To determine the pressure that gives Mg3Zn2O5 (R-3m) a band gap of 2.407 eV (within 0.010 eV), I performed calculations with PBE in FLEUR MaX-R8.1. Calculations are available only at the following settings: 0, 2, 4 and 8 GPa.

A first calculation at 0 GPa yields 2.267 eV. I began at one end of the range of settings, and the result there was too low. All remaining candidates lie on the opposite side, so the second run uses 4 GPa. It gives 2.400 eV. I thus arrive at 4 GPa, where the value of 2.400 eV satisfies the target of 2.407 eV.